## Matching a target effective hole mass among crystals that contain nitrogen

Target: an effective hole mass of 2.026 mₑ, within 0.060 mₑ. Candidates: 13 crystals that contain nitrogen. Method: mBJ in VASP, one calculation per candidate. For the record, PBEsol was used to relax the crystal structures before these values were calculated. Earlier calculations already give the minimum direct gap of each candidate:

<table>
<tr><th>candidate</th><th>minimum direct gap (eV)</th></tr>
<tr><td>Mg2SiGeN4 (Pc)</td><td>4.95</td></tr>
<tr><td>ScAlN2 (P4/mmm)</td><td>1.67</td></tr>
<tr><td>Ga2InN3 (R3)</td><td>1.98</td></tr>
<tr><td>Hf5GeN8 (Pm)</td><td>2.33</td></tr>
<tr><td>Mg6SbPN2 (P4/mmm)</td><td>1.90</td></tr>
<tr><td>AlGa2N3 (P6_3mc)</td><td>3.64</td></tr>
<tr><td>YSc5GaN7 (Cm)</td><td>1.90</td></tr>
<tr><td>Sc2AlInN4 (I-4m2)</td><td>2.56</td></tr>
<tr><td>ZrSiGeN4 (Cm)</td><td>1.21</td></tr>
<tr><td>AlGaBN3 (P3m1)</td><td>4.20</td></tr>
<tr><td>Sc5AlGaN7 (Cm)</td><td>2.03</td></tr>
<tr><td>YScGaN3 (Imm2)</td><td>2.53</td></tr>
<tr><td>ZnSiN2 (R-3m)</td><td>4.08</td></tr>
</table>

Previous results for crystals that contain nitrogen point to a simple pattern. Where the minimum direct gap is larger, the effective hole mass is mostly larger as well, and the search follows that.

The search opens with AlGaBN3, and the result is 0.658 mₑ. Too low, so the next pick has a larger minimum direct gap. That is Mg2SiGeN4, at 4.95 eV, and it comes out at 1.998 mₑ. That matches 2.026 mₑ closely enough, so this crystal is the one.